### Picking out a crystal of wanted band gap from crystals of space group P-3m1

Which of 11 crystals of space group P-3m1 has a band gap of 0.4 eV, within 0.1 eV? We calculate the band gap one candidate at a time with HSE06 in VASP. Before these calculations, the crystal structures were relaxed with r2SCAN. The table below lists the mean atomic mass of each candidate, which is already known.

```
candidate	mean atomic mass (u)
La2O3	65.2
CaMg2Bi2	101.3
Sc2Al3InN6	30.8
Zn2SnTe2Se	97.3
K2PtC2	59.5
Ba3P2S8	56.2
YSc2N3	36.8
ScAuTe2	124.3
Hf2CN4	60.7
CaCd2P2	65.4
SnPb2Se3	128.3
```

Among crystals of space group P-3m1, a higher mean atomic mass has mostly gone with a smaller band gap in earlier results, and the search uses this as a guide.

The first candidate is CaMg2Bi2, with a band gap of 1.1 eV. With the result too high, we turn to ScAuTe2, which has a higher mean atomic mass (124.3 u). Result: 0.4 eV. With this result, the crystal that was looked for is found after two runs.